The aim is to identify which of 12 crystals with the zinc-blende structure has a band gap of 1.197 eV, within 0.060 eV. The band gap is calculated for one candidate at a time, using LDA (VWN) in FLEUR. All calculations were performed on structures that had been relaxed beforehand with PBE. The mean atomic mass is already known for each candidate and is listed in the following table.

```
candidate	mean atomic mass (u)
CdTe	120.00
BSb	66.28
GaAs	72.32
GaP	50.35
BeS	20.54
BAs	42.87
ZnTe	96.49
GaN	41.87
SiGe	50.36
HgTe	164.09
GaSb	95.74
InN	64.41
```

Previous calculations on crystals with the zinc-blende structure show a tendency for the band gap to be smaller when the mean atomic mass is higher. This tendency informs the choice of the next candidate.

GaSb is taken as the first candidate. The calculated band gap is 0.000 eV.

This is too low, so a crystal with a lower mean atomic mass is chosen next: BAs, with a mean atomic mass of 42.87 u. It gives 1.156 eV.

This crystal is therefore the one sought, and the search ends after two runs.